The Debye temperature of 10 crystals of two elements is calculated one candidate after another with SG4 in VASP 6.6.1, until one is within 30.00 K of 1708.23 K. The table below lists the mean nearest-neighbour distance of each candidate, taken from earlier calculations.

| candidate | structure | mean nearest-neighbour distance (Å) |
|---|---|---|
| HgS | zinc blende | 2.549 |
| ReO3 | ReO3 type | 1.884 |
| SnO2 | rutile | 2.067 |
| WMo3 | Fm-3m | 2.718 |
| SnO2 | Pbca | 2.054 |
| SnO2 | I4_1/amd | 2.066 |
| Mg2C | antifluorite | 2.346 |
| HgSe | zinc blende | 2.661 |
| Be2C | antifluorite | 1.865 |
| InSb | zinc blende | 2.821 |

The choice was guided by earlier results for crystals of two elements, in which a larger mean nearest-neighbour distance mostly comes with a lower Debye temperature.

The search begins with SnO2 (I4_1/amd), which gives 401.65 K. Too low a value calls for a smaller mean nearest-neighbour distance. The next candidate, Be2C with 1.865 Å, gives 1689.50 K. With this result the search is complete: this crystal is the one required.